My aim was to find the thickness of a film with (11-20) faces for which the mean nearest-neighbour distance of ZnSiN2 (R3m) comes to 1.759 Å with an accuracy of 0.001 Å. I did this with MACE-MPA-0 in MACE 0.3.16. The settings available to me were 4.6, 6.1, 7.6 and 9.2 Å, and no others.

My first run, at 9.2 Å, gave 1.771 Å. Since I had started at one end of the range and the result was too high, I could only move in one direction. I chose 7.6 Å next, and it gave 1.769 Å.

The last step went the right way but not far enough, so I went further on to 4.6 Å. This gave 1.750 Å. Between 4.6 Å and 7.6 Å the result passes the target, so I ran 6.1 Å next. This gave 1.759 Å. That is close enough to the target of 1.759 Å, and the search ended after four runs.